The goal was to identify which of 14 films that contain silicon has an ionisation energy of 6.97 eV to within 0.10 eV. For this purpose, the ionisation energy was calculated with LDA in VASP 6.6.1, one candidate after another. The candidates and their mean nearest-neighbour distance, taken from earlier calculations, are summarised in the following table.

| candidate | crystal structure | film | mean nearest-neighbour distance (Å) |
|---|---|---|---|
| SiPbC2(11-20) | P3m1 | 6.8 Å | 1.917 |
| SiGeO4(001) | P-42_1m | 11.1 Å | 1.785 |
| HfSiC2(11-20) | P3m1 | 8.3 Å | 1.900 |
| SnSiO4(010) | Cmmm | 6.4 Å | 1.837 |
| Si2N2O(110) | – | 14 Å, N at the surface | 1.652 |
| Si6AsN5O3(110) | – | 14 Å, As at the surface | 1.701 |
| Ti2Ni2SiGe(100) | Pmn2_1 | 3.6 Å | 2.305 |
| LiSi2N3(110) | Cmc2_1 | 13.7 Å | 1.741 |
| In2Si2O7(110) | C2/m | 5.1 Å | 1.713 |
| SiGeSnN4(010) | P2_1/m | 6.2 Å | 1.753 |
| Si3Cl(0001) | – | 10 Å, H-capped, Cl at the surface | 2.199 |
| Si6SbN5O3(110) | – | 14 Å, Sb at the surface | 1.716 |
| Mg4SiGe(101) | P4/mmm | 7.2 Å | 2.679 |
| MgSiO3(001) | Pnma | 9.5 Å | 1.802 |

Among films that contain silicon, earlier results indicate that a larger mean nearest-neighbour distance is mostly accompanied by a lower ionisation energy. This relation was used to select the next candidate.

The search started with Si6SbN5O3(110), whose ionisation energy comes out as 5.16 eV. The value falls short of the target, and we therefore selected Si2N2O(110), whose mean nearest-neighbour distance of 1.652 Å is smaller. Its calculation gives 6.96 eV. This candidate is accordingly the crystal in question, which brought the search to an end.